We set out to find which share of Te replaced by S gives WMoTe4 (single layer) a mean nearest-neighbour distance of 2.56 Å, within 0.02 Å, by calculating with PET-OMAD-S in UPET 0.3.1. Only certain settings are open to the calculations here, namely 0, 25, 50, 75 and 100 %.

A first calculation at 100 % comes out at 2.40 Å. The search began at an extreme setting, and the result came out too low. That leaves settings on one side only. Trying 75 % next gives 2.46 Å. Drawing a straight line through the two most recent results puts the target near 33 %. We run at 25 %, the closest setting on offer, and get 2.57 Å. The result is within the tolerance, so the search finishes after three runs.